The aim of this search is the thickness of a film with (010) faces that brings the surface energy of TiNi2Pt2Mo (Cm) to 2.18 J/m² within 0.01 J/m². All runs use MACE-MPA-0 in MACE 0.3.16. I have set up calculations at 4.1, 5.5, 6.8 and 8.2 Å only. Settings between these values are not possible.

I started at 5.5 Å, which gives 2.13 J/m². The value is below the target, and with a single point I cannot tell which way to move. I tried 4.1 Å next and got 2.11 J/m².

Since the result moved away from the target, I reversed direction to 8.2 Å. There the value is 2.20 J/m². The runs at 5.5 Å and 8.2 Å lie on either side of the target. At 6.8 Å, between the two, I get 2.18 J/m². This result lies within the tolerance, and I ended the search at this point.

Below is the full list of my runs up to this point, given in the order I ran them.

| thickness (Å) | surface energy (J/m²) |
|---|---|
| 5.5 | 2.13 |
| 4.1 | 2.11 |
| 8.2 | 2.20 |
| 6.8 | 2.18 |